Sought: a crystal among 11 crystals of four elements with a longitudinal speed of sound of 5.6 km/s, to within 0.2 km/s. Calculations use PET-MAD-S 1.6 in UPET 0.3.1, one candidate after another.

Already available for each candidate is its mean atomic mass, as follows.

<table>
<tr><th>candidate</th><th>structure</th><th>mean atomic mass (u)</th></tr>
<tr><td>SiGeSnN4</td><td>P2_1/m</td><td>39.35</td></tr>
<tr><td>GaIn3Sb3P</td><td>R3m</td><td>101.30</td></tr>
<tr><td>Zr3TaSi2Ge2</td><td>Pm</td><td>82.01</td></tr>
<tr><td>HfTiW2O8</td><td>Pmmm</td><td>60.17</td></tr>
<tr><td>Na2CuSbI6</td><td>P4/m</td><td>99.27</td></tr>
<tr><td>Zn3Hg2PbSe6</td><td>Cm</td><td>106.53</td></tr>
<tr><td>Ti2Pt2SiGe</td><td>R3m</td><td>97.77</td></tr>
<tr><td>SrCa3Zn2As4</td><td>Amm2</td><td>63.83</td></tr>
<tr><td>Ga3In2Sb4P</td><td>R3m</td><td>95.68</td></tr>
<tr><td>Cd10Te8SeS</td><td>Pm</td><td>112.80</td></tr>
<tr><td>BeAg2PbS4</td><td>I-42m</td><td>70.02</td></tr>
</table>

The choice rests on earlier results for crystals of four elements, in which a higher mean atomic mass mostly comes with a lower longitudinal speed of sound. Calculated first, Cd10Te8SeS gives a longitudinal speed of sound of 3.2 km/s. The value falls short, so the next candidate has a lower mean atomic mass: Zr3TaSi2Ge2 (82.01 u), giving 5.6 km/s. This crystal is the one that was looked for, so the search ends here.